At which biaxial strain in the (0001) plane does the Fermi velocity of MoN (NiAs type) reach 6.426 ×10⁵ m/s, within 0.030 ×10⁵ m/s? Calculations with PBE in VASP answer this. Only a discrete set of settings can be examined here, namely 0, +1.5, +3 and +4.5 %.

A first calculation at +1.5 % yields 6.656 ×10⁵ m/s.

Too high, then. To learn which way the value moves, a second run is made at 0 %, yielding 6.832 ×10⁵ m/s.

The last two runs, joined by a straight line, point to roughly +3.5 %. At +3 %, the nearest available setting, the result is 6.409 ×10⁵ m/s.

With this result inside the tolerance, the search is complete. It took three runs.